The maximum zone-centre phonon frequency without LO shift of crystals that contain indium and the search for a given value

Using PBE+D3 in CP2K, I calculated the maximum zone-centre phonon frequency without LO shift for one candidate at a time, to find which of 11 crystals that contain indium reaches 174.2 cm⁻¹ within 6.0 cm⁻¹.

From earlier calculations, the volume per atom of every candidate is already known. The values are as follows.

```
candidate     structure  volume per atom (Å³)
GaInSb2            P3m1                  32.8
In2AsP            P-4m2                  27.6
Ga2InSbP2          P3m1                  25.4
InSb        zinc blende                  36.0
Sr2Zn4InTl         R-3m                  23.3
GaInAsN            P3m1                  19.5
GaIn2Sb3           Imm2                  33.7
In2AsP             P3m1                  27.6
GaInSe2           P-6m2                  27.7
In2SbAs            P3m1                  32.5
In2SbP             P3m1                  30.9
```

In earlier results for crystals that contain indium, the volumes per atom and maximum zone-centre phonon frequencies without LO shift mostly move in opposite directions, a larger volume per atom going with a lower maximum zone-centre phonon frequency without LO shift. I used this when choosing among the candidates.

The first candidate was GaInSe2, for which the maximum zone-centre phonon frequency without LO shift came out as 282.6 cm⁻¹.

That is too high, so I took a crystal with a larger volume per atom next: GaInSb2, with a volume per atom of 32.8 Å³. It gave 219.1 cm⁻¹.

To bring the value down, the next crystal needed a larger volume per atom. I took InSb, with 36.0 Å³, and the result was 170.1 cm⁻¹.

This is the crystal sought. The search took three runs in total.